Searching among crystals of space group P6_3mc for a chosen volume per atom

We want a crystal with a volume per atom of 11.01 Å³, to within 0.60 Å³, from a list of 10 crystals of space group P6_3mc. The calculations, with PET-OMat-S in UPET, go one candidate at a time.

The mean atomic mass of every candidate is already known and is listed in the table below.

| candidate | mean atomic mass (u) |
|---|---|
| Al2BN3 | 18 |
| La7Rh3 | 128 |
| Si2GeC3 | 27 |
| ZnSe | 72 |
| GeSn3C2 | 75 |
| ZrC | 52 |
| Ga3InN4 | 48 |
| In2BN3 | 47 |
| Ga4SbAs3 | 78 |
| AgSnN | 80 |

In earlier results for crystals of space group P6_3mc, the mean atomic mass and the volume per atom have mostly risen together, so that a higher mean atomic mass meant a larger volume per atom. The search follows this trend.

The first candidate is La7Rh3, whose volume per atom comes out at 29.66 Å³. Too high, so we move to a lower mean atomic mass. The choice is In2BN3, whose mean atomic mass is 47 u, and its result is 12.70 Å³. The result is above the target. Turning to a crystal with a lower mean atomic mass, we pick Si2GeC3 (27 u) and get 11.03 Å³. This result is within the tolerance, and so this crystal is the answer to the search.